Which biaxial strain in the (0001) plane gives Te (P3_221) a mean nearest-neighbour distance of 2.932 Å, within 0.001 Å? We address this with PBE+D3(BJ) calculations in Quantum ESPRESSO. Calculations are available only at -2, -1, 0, +1 and +2 %.

We start at 0 %. This gives 2.936 Å. The result lies above the target. A second run at -1 % is needed to find the direction. It yields 2.940 Å. A linear estimate from the last two runs points to about +1.0 %. We run the closest available setting, +1 %. This yields 2.932 Å. This is within the tolerance, so no further run is needed.